Candidates come from a set of 13 crystals that contain nitrogen, and PBE calculations in SIESTA give the minimum direct gap of each in turn until one reaches 0.545 eV, within 0.100 eV. A relaxation with PBEsol precedes these calculations and supplies the crystal structures. Below, each candidate appears with its known mean atomic mass.

```
candidate         mean atomic mass (u)
Ga3AlN4 (P3m1)                      37
ZrHf2Ge3N8 (P1)                     56
AlB5N6 (R3)                         14
Ge2SiN4 (Pm)                        33
Sc3GaN4 (P-3m1)                     33
Lu3InN4 (I4/mmm)                    87
HfTiSi4N8 (Pm)                      32
Al3GaIn2N6 (Cm)                     39
Sr3AlN3 (P6_3/m)                    47
InAlN2 (Pmc2_1)                     42
Al2GaInN4 (P3m1)                    37
Y3Al5N8 (Cm)                        32
Sc3AlGaN5 (Cm)                      30
```

Earlier results for crystals that contain nitrogen show that those with a higher mean atomic mass mostly have a smaller minimum direct gap. This guides the choice of the next candidate.

For the first candidate, Sc3AlGaN5, the calculation yields a minimum direct gap of 1.388 eV. The result lies above the target. We move to a higher mean atomic mass and take InAlN2 (42 u), which yields 1.534 eV. For InAlN2, the rule of thumb fails: the result moves away from the target. The mean atomic mass is therefore only a rough guide, and we keep searching. Since the value is too high, the next choice is ZrHf2Ge3N8, with a higher mean atomic mass of 56 u. The calculation returns 2.378 eV. With ZrHf2Ge3N8, the result moves the wrong way despite the rule of thumb. Other factors besides the mean atomic mass matter, and the search goes on. Since the value is too high, the next choice is Lu3InN4, with a higher mean atomic mass of 87 u. The calculation returns 0.605 eV. That identifies the crystal in question, which ends the search after four runs.